## Determination of the biaxial strain in the (110) plane at which LaRu2Ge2 (I4/mmm) attains a specified in-plane stress

At which biaxial strain in the (110) plane does the in-plane stress of LaRu2Ge2 (I4/mmm) come to 2.0 GPa, to within 0.5 GPa? This is answered here by PBE calculations using CP2K. Calculations are available only at the settings -2, -1, +1 and +2 %.

The search is begun at -1 %, where -2.4 GPa is found.

A value that is too low has been obtained up to this point. Given that more stretching needs more tensile stress, the next run is made at +1 %. The result is 2.1 GPa.

Agreement with the target within the tolerance is reached, and the search is closed, two runs having been made.

The exact target, 2.0 GPa, corresponds to about +0.96 % when the runs are interpolated.